Out of 12 crystals of space group Pm-3m that contain fluorine, the aim was to find one with a transverse speed of sound of 2.3 km/s, allowing 0.1 km/s. Candidates were calculated one after another with PET-MAD-S 1.6 in UPET.

We already had the mean atomic mass for all candidates, as shown in the table.

| candidate | mean atomic mass (u) |
|---|---|
| Ca3PF3 | 30 |
| BaSr3F8 | 46 |
| Ca3PbF8 | 40 |
| Na3AgF4 | 32 |
| CaPb3F8 | 68 |
| SnPb3F8 | 74 |
| SrCd3F8 | 48 |
| Na4HF3 | 19 |
| Ba3CdF8 | 56 |
| Ca3AsF3 | 36 |
| Na4BrF3 | 29 |
| Cs3RbF4 | 70 |

Among crystals of space group Pm-3m that contain fluorine, earlier results showed that the transverse speed of sound was mostly lower where the mean atomic mass was higher. The search followed this trend. Starting with Ca3PbF8, we found a transverse speed of sound of 2.9 km/s. Being too high, the result led to the choice of Ba3CdF8, a crystal with a higher mean atomic mass of 56 u, which yielded 2.0 km/s. Drawing a straight line through the last two results, we estimated that the target lay at a mean atomic mass of about 51 u. The closest remaining candidate was SrCd3F8 (48 u), which gave 2.2 km/s. This crystal fell within the tolerance, so the search was complete after three runs.